The question is which of 8 crystals of space group P-3m1 that contain hydrogen reaches a volume per atom of 15.7 Å³, within 0.1 Å³. I compute the candidates one by one with r2SCAN in VASP. Each candidate's mean atomic mass is known beforehand and appears below.

| candidate | mean atomic mass (u) |
|---|---|
| SrGa2H2 | 45.82 |
| BaGa2H2 | 55.76 |
| CeCuSnH | 80.85 |
| CeCuSiH | 58.19 |
| CaGa2H2 | 36.31 |
| Ba2NaLiPd2H6 | 43.62 |
| Ga2PbH2 | 69.73 |
| NaLiMg2Pd2H6 | 24.79 |

Among crystals of space group P-3m1 that contain hydrogen, those with a higher mean atomic mass have mostly shown a larger volume per atom in earlier results. I relied on this when selecting candidates. The first candidate is CeCuSnH, with a volume per atom of 17.7 Å³. To bring the value down, I pick BaGa2H2, with a lower mean atomic mass (55.76 u), and get 17.5 Å³. Since the value is above the target, I choose Ba2NaLiPd2H6, whose mean atomic mass is lower at 43.62 u. Its result is 15.5 Å³. A linear estimate from the last two results points to a mean atomic mass near 44.83 u. The closest remaining candidate is SrGa2H2, at 45.82 u, which gives 15.7 Å³. So this crystal is the one I was looking for, found after four runs.